Using VASP with LDA, a series of runs for Ge (P4_32_12) was made to locate the biaxial strain in the (100) plane that gives a volume per atom of 21.255 Å³ to within 0.080 Å³. Runs are restricted to -1.5, 0, +1.5 and +3 %.

At 0 %, the initial value is 20.183 Å³. Given that stretching a crystal usually gives it more volume, and that the value so far is too low, the next setting is +3 %. It gives 21.202 Å³. With this value inside the tolerance, the search is complete.